Using r2SCAN+D3(BJ) in VASP 6.6.1, we vary the pressure for Zr2Sn2SeS7 (P3m1) until its density comes to 4.43 g/cm³, within 0.01 g/cm³. Runs are possible only at the following settings: 0, 0.5, 1 and 2 GPa.

The first run, at 0.5 GPa, gives 4.37 g/cm³.

Our value is too low. It is known that pressure raises the density. Following that, we try 1 GPa and obtain 4.43 g/cm³. This meets the target of 4.43 g/cm³ within the tolerance, so no further runs are needed. In total the search took two runs.